## Tuning the mean nearest-neighbour distance of HfTiO4 (Pmmm) by strain along [100] under uniaxial stress

Aim: the strain along [100] under uniaxial stress that brings the mean nearest-neighbour distance of HfTiO4 (Pmmm) to 1.9905 Å, within 0.0007 Å. Method: PBEsol in VASP 6.6.1. The set of settings I can compute is fixed to -3.6, -2.4, -1.2 and 0 %, and no other setting can be checked.

At -3.6 %, the first calculation yields 1.9817 Å. The last run left the value too low. Given that stretching a crystal usually moves its atoms apart, the next setting should be -2.4 %. With it I get 1.9861 Å. I estimate the target at about -1.2 % with a straight line through the previous two runs. Running at -1.2 %, the nearest setting, I obtain 1.9906 Å. This is close enough to 1.9905 Å, so no further run is needed.